This study addressed the number of layers required for a band gap of 1.13 eV in HfS2 (CdI2 type), within 0.01 eV. The band gap was calculated with optB88-vdW using Quantum ESPRESSO 7.5. The geometries were taken from an earlier relaxation with PBE+D3(BJ). Only the settings 1, 2, 3 and 4 layers were available for the calculations.

The first run, at 1 layer, gave 1.26 eV.

An extreme setting was used first, and its result was too high. This left settings on one side only. Of these, 2 layers was calculated next, with a result of 1.18 eV.

The previous step moved toward the target without reaching it. A run further along, at 4 layers, yielded 1.11 eV.

Since the target fell between the values obtained at 2 layers and 4 layers, an intermediate run at 3 layers followed and yielded 1.14 eV.

This met the target of 1.13 eV within the tolerance, completing the search after four runs.